The density across crystals of three elements and how to locate a target value

Here we search 10 crystals of three elements for a density of 9.11 g/cm³ within 0.08 g/cm³. We run PBE+D3(BJ) calculations in CP2K 2026.2, one candidate after the other.

The table below lists the mean atomic mass of each candidate, which is already known.

```
candidate  structure  mean atomic mass (u)
ZnSiN2          P3m1                  30.4
BaICl         P4/nmm                  99.9
CuInS2         I-42d                  60.6
InSbTe3         C2/m                 123.9
AlInP2           R3m                  50.9
Ga2SbN         P-4m2                  68.8
ZnSnN2           R3m                  53.0
Zn2TeSe       Pmn2_1                  84.3
B2AsN          P-4m2                  27.6
Hg2AsBr         R-3m                 139.0
```

Among crystals of three elements, a higher mean atomic mass has mostly gone with a higher density in earlier results. This tells us where to look first. The search starts at InSbTe3, and the density we obtain is 6.58 g/cm³. That is too low, so we turn to a crystal with a higher mean atomic mass: Hg2AsBr, with 139.0 u. It gives 9.09 g/cm³. So this crystal fits the target within the tolerance, and we stop here.